Using PBE+D3(BJ) in GPAW 26.7.0, we searched for the biaxial strain in the (100) plane at which W2Se3S (C2/m) has a volume per atom of 19.53 Å³, within 0.05 Å³. Only 0, +1, +2 and +3 % are available as settings for the runs.

At +2 %, the result is 19.83 Å³.
It is known that stretching a crystal usually gives it more volume. The result so far was too high, so the next setting was +1 %. This gave 19.52 Å³.
The result is close enough to 19.53 Å³, so no further runs were needed.